At what pressure does the lattice parameter a of InBN2 (P-4m2) reach 2.9283 Å, within 0.0010 Å? We answer this with r2SCAN calculations in GPAW. Only 0, 1.5, 3 and 4.5 GPa can be used as settings for the runs.

The run at 3 GPa comes out at 2.9131 Å. The value so far is too low. Since pressure usually shortens the lattice parameters, the next run uses 1.5 GPa, which gives 2.9205 Å. The last two points, joined by a straight line, meet the target at about -0.1 GPa. We used 0 GPa, the nearest setting, which gives 2.9282 Å. This meets the target: 0 GPa gives 2.9282 Å, after three runs in all.